**Finding the pressure that gives CuPd (CsCl type) a chosen Drude plasma energy**

The question here is at which pressure the Drude plasma energy of CuPd (CsCl type) reaches 6.18 eV, to within 0.02 eV. We answer it with PBEsol calculations in GPAW 26.7.0. The available settings are 0, 5, 10 and 20 GPa. Any answer therefore has to be one of these values.

To start, we try 0 GPa, which gives 5.93 eV. With the starting setting at one extreme and its result too low, the remaining options all lay in one direction. Following that direction, 5 GPa was run next and gave 6.06 eV. Assuming the result changes linearly through the last two runs, the target lies at about 9.6 GPa. Using the nearest possible setting, 10 GPa, we obtain 6.19 eV. This meets the target within the tolerance, and the search stops here. All together, three runs were made.